The volume per atom of ZrTiO4 (Cmmm) as a function of biaxial strain in the (100) plane

The aim here is to find the biaxial strain in the (100) plane that gives ZrTiO4 (Cmmm) a volume per atom of 11.37 Å³, within 0.02 Å³. I ran the calculations with PBEsol in GPAW 26.7.0. The settings are limited to -2.4, -1.6, -0.8 and 0 %, so any run has to use one of them.

I began with a run at 0 % and got 11.51 Å³.

At this point the result was too high. It is known that stretching a crystal usually gives it more volume, and that told me which side to search on. The next setting was −0.8 %, with a result of 11.37 Å³. Since this lies within the tolerance, no further runs were needed. The search took two runs in total.